We looked among 8 crystals that contain oxygen for one whose minimum direct gap came to 0.52 eV, within 0.10 eV, calculating one candidate after another with PBE+D4 in CP2K 2026.2. The calculations started from structures that had already been relaxed with PBEsol.

The table gives the mean atomic mass of each candidate, known in advance.

```
candidate,structure,mean atomic mass (u)
LiCu7O4,C2/m,43.0
Li2HIO,Pnma,31.6
Cs2BrClO6,Cm,47.7
KNaH2O2,Pm,16.0
LiAu7O4,C2/m,120.8
Rb2TeO3,C2/m,57.8
Ga2O3,Cmcm,37.5
MgZn3O4,R3m,35.6
```

The choice of candidates drew on a pattern seen earlier in crystals that contain oxygen: where the mean atomic mass was higher, the minimum direct gap was mostly smaller.

The calculation for Li2HIO, the first candidate, gave 4.50 eV. The value was too high, pointing to a higher mean atomic mass. The next candidate, LiAu7O4 with 120.8 u, gave 0.41 eV. Too low, and the search moved to a lower mean atomic mass, choosing Rb2TeO3 (57.8 u), which gave 3.65 eV. Here the trail went cold. The wanted crystal, going by the results and the rule that had shaped the search, needed a mean atomic mass between 57.8 u and 120.8 u. Every candidate still waiting to be tried fell outside those bounds. Of all the crystals computed, LiAu7O4's value of 0.41 eV had been the closest.